**A crystal with a chosen mean nearest-neighbour distance among crystals of space group P3m1**

You wanted to know which of the 9 crystals of space group P3m1 has a mean nearest-neighbour distance of 2.4639 Å, within 0.0200 Å. Since the mean nearest-neighbour distance has to be calculated for one candidate at a time, I ran them one after another with RPBE in GPAW.

I started from the known mean atomic mass of each candidate, listed in the table below.

```
candidate	mean atomic mass (u)
Zn2TeSe	84.33
GaAlP2	39.66
Cd2TeSe	107.85
Al2InSb3	89.01
Hg2TeSe	151.94
Pb2SbBr	154.02
TiInAs2	78.13
Al2SbAs	62.66
Pb2TeSe	155.24
```

In earlier results for crystals of space group P3m1, the ones with a higher mean atomic mass mostly have a larger mean nearest-neighbour distance too, so I picked candidates with that in mind.

I started with Pb2SbBr, whose mean nearest-neighbour distance came out at 3.1447 Å. Since the result was above the target, I moved to GaAlP2, with a lower mean atomic mass of 39.66 u, and got 2.4070 Å. To bring the value up, the next candidate needed a higher mean atomic mass, so I took Al2SbAs (62.66 u), which gave 2.5636 Å. The short answer is that we did not find it. Everything we have computed points to a mean atomic mass between 39.66 u and 62.66 u, and the rule guiding the search says the same, yet no remaining candidate sits in that interval. Across all three runs, the result that came closest was that of GaAlP2, with 2.4070 Å.